This section finds the biaxial strain in the (010) plane giving Ti2TaNbSi4 (Pmmm) a mean nearest-neighbour distance of 2.6016 Å, within 0.0040 Å, using PBE calculations in VASP 6.6.1. Calculations are available only at -1.6, -0.8, 0, +0.8 and +1.6 %.

The first run, at 0 %, gives 2.5806 Å. The current value is too low. Since stretching a crystal usually moves its atoms apart, the next setting is +1.6 %, which gives 2.6235 Å.

From the last two points, a straight line predicts the target at about +0.78 %. Running at +0.8 %, the nearest available value, gives 2.6021 Å. This value meets the target within the tolerance, and the search is finished after three runs.